The biaxial strain in the (0001) plane at which GaInAs2 (P3m1) reaches a chosen volume per atom

For GaInAs2 (P3m1), the volume per atom is to be brought to 25.167 Å³, within 0.060 Å³, by choosing the biaxial strain in the (0001) plane. Calculations with r2SCAN in the unnamed plane-wave code at different settings settle the question. Here the available settings are -1.6, -0.8, 0, +0.8 and +1.6 %, and results exist for no others.

At +0.8 %, the first run gives a value of 25.928 Å³. We know that stretching a crystal usually gives it more volume. With the value so far too high, this tells us to continue with 0 %, and that run yields 25.605 Å³.

A linear estimate based on the last two runs gives about -1.08 %. The nearest possible setting, -0.8 %, yields 25.286 Å³. Since the last step helped without reaching the target, we continue in the same direction to -1.6 %. The result is 24.970 Å³. The target of 25.167 Å³ lies between the results for -1.6 % and -0.8 %, which are neighbouring settings, yet neither result is within the tolerance. The closer of the two is -0.8 %, with 25.286 Å³, and a straight line between the two results reaches the target at about -1.10 %.